# Setting the density of Ti6CN5 (P2/m) through the strain along [010] under uniaxial stress

The goal is a density of 5.234 g/cm³ for Ti6CN5 (P2/m), within 0.009 g/cm³. We look for the strain along [010] under uniaxial stress that gives it. The runs use MACE-MPA-0 in MACE. There are runs at -3, -1.5, 0, +1.5 and +3 %. Those are the only settings we can use.

The first run is at -1.5 %. It gives 5.362 g/cm³. The value came out too high. What we know is that stretching a crystal usually lowers its density. So +1.5 % is the sensible next step. It gives 5.276 g/cm³. Draw a straight line through the last two runs. It hits the target at about +3.0 %. The nearest setting we can use is +3 %, and it gives 5.232 g/cm³. This meets the target 5.234 g/cm³ within the tolerance. No more runs are needed.

Here are all the runs from above, in the order they were made.

```
strain (%)  density (g/cm³)
-1.5                  5.362
1.5                   5.276
3                     5.232
```